Reaching a target density in TaW2MoP4 (Pmm2) by adjusting the strain along [100] under uniaxial stress

Which strain along [100] under uniaxial stress gives TaW2MoP4 (Pmm2) a density of 10.632 g/cm³, within 0.007 g/cm³? Calculations with SevenNet-0, carried out in SevenNet, settle this. The accessible settings are limited to 0, +1, +2 and +3 %.

The first setting tried is 0 %. It gives 10.717 g/cm³. Because stretching a crystal usually lowers its density, the search can respond to a value that is too high in a definite way. It continues with +2 %. That run gives 10.646 g/cm³. Since the last step fell short, the setting is pushed further to +3 %. The result is 10.611 g/cm³. The neighbouring settings +2 % and +3 % bracket the target of 10.632 g/cm³. Neither result lies within the tolerance. The closer of the two is +2 %, with 10.646 g/cm³. A straight line between the two results reaches the target at about +2.4 %.